## Crystals that contain lanthanum: screening by transverse speed of sound

The question considered here is which of 10 crystals that contain lanthanum has a transverse speed of sound of 2.247 km/s, within 0.080 km/s. The transverse speed of sound is calculated for one candidate at a time with SevenNet-l3i5 in SevenNet 0.13.0.

Listed below is the mean nearest-neighbour distance of each candidate, as found in earlier calculations.

```
candidate         structure  mean nearest-neighbour distance (Å)
La2Hf2O7             Cmc2_1                               2.1218
La3AlO6                 R32                               2.1476
La4Te3N2               Pnnm                               2.6883
LaAlO3     cubic perovskite                               2.0633
LaLuAl2O6            P4/mmm                               2.0223
LaTaSi2O8             I-4m2                               1.7522
LaScSi2O7                C2                               1.7490
La9Pd5Pt                 P1                               2.9993
La3AlO6                Amm2                               2.1312
La2LuScO6                R3                               2.2110
```

Within crystals that contain lanthanum, earlier calculations show that a lower transverse speed of sound mostly accompanies a larger mean nearest-neighbour distance. Candidates are chosen with this in mind.

For LaAlO3, the first candidate, the calculation yields 4.202 km/s. Being too high, this result points to a crystal with a larger mean nearest-neighbour distance. The choice falls on La4Te3N2 (2.6883 Å), which yields 1.954 km/s. Being too low, this result points to a crystal with a smaller mean nearest-neighbour distance. The choice falls on La2LuScO6 (2.2110 Å), which yields 2.922 km/s. The search is concluded with a negative result. According to the results so far and the rule applied, the mean nearest-neighbour distance of the sought crystal ought to lie in the interval from 2.2110 Å to 2.6883 Å. Every untried candidate lies outside it. The closest value recorded is 1.954 km/s, for La4Te3N2.